We seek the strain along [0001] under uniaxial stress that brings the transverse strain of CoPdSO (R3m) to 1.1 %, within 0.1 %, using PBEsol calculations in VASP 6.6.1. The admissible settings are -2.4, -1.2, +1.2 and +2.4 %, and no others.

Run 1 (+1.2 %): -0.5 %. The value is too low. Given that a crystal that is stretched in one direction usually shrinks across it, the appropriate next setting is -1.2 %. The run with -1.2 % gives 0.5 %. A straight line through the last two runs reaches the target at about -2.6 %. The nearest available setting is -2.4 %, which gives 1.1 %. This is close enough to the target, and the search ends here after three runs.